# Screening crystals that contain aluminium for a chosen formation energy

We search 15 crystals that contain aluminium for one with a formation energy of -0.71 eV/atom, within 0.10 eV/atom. Each candidate is calculated separately with HSE06 in VASP.

Earlier calculations provide the following values of volume per atom for the candidates.

| candidate | volume per atom (Å³) |
|---|---|
| Al3GaTe2S4 (Cm) | 25.78 |
| ScAlN2 (P4/nmm) | 9.95 |
| InAlN2 (Pna2_1) | 12.65 |
| Al2Cu (I4/mcm) | 14.75 |
| AlCuHg2Se4 (I-4) | 25.41 |
| Al2BP3 (Imm2) | 17.18 |
| Sc3AlGa4As8 (Pm) | 25.12 |
| Al2Ga4As3P3 (P3m1) | 21.60 |
| AlTlSe2 (I4/mcm) | 26.74 |
| Zn2AlAgS4 (I-42m) | 20.61 |
| LaYAl2O6 (P4/mmm) | 10.35 |
| AlAgO2 (P3m1) | 10.70 |
| Al4CSN2 (I-42m) | 12.55 |
| MgAl2O4 (spinel) | 9.42 |
| YAl2InN4 (P2/m) | 10.79 |

We use a trend from earlier results for crystals that contain aluminium: where the volume per atom is larger, the formation energy is mostly higher.

We start with ScAlN2, which gives -1.65 eV/atom.

The value is below the target. We move to a larger volume per atom and try Al2BP3 (17.18 Å³), which gives -0.48 eV/atom.

Fitting a straight line to the last two results points to about 15.76 Å³ in volume per atom. Among those left, Al2Cu is nearest with 14.75 Å³. Its result is -0.15 eV/atom.

This breaks the rule of thumb: Al2Cu lands further from the target. The volume per atom is only a rough guide. The search goes on. Since the result is too high, the next candidate has a smaller volume per atom: YAl2InN4, at 10.79 Å³, giving -0.92 eV/atom.

From the last two results, a straight line gives about 11.87 Å³ for the volume per atom. We take Al4CSN2 (12.55 Å³) and get -0.97 eV/atom.

Al4CSN2 goes the wrong way, against the rule of thumb. The volume per atom alone does not decide the result. Since the result is too low, the next candidate has a larger volume per atom: InAlN2, at 12.65 Å³, giving -0.75 eV/atom.

That is the crystal we were after. The search ends.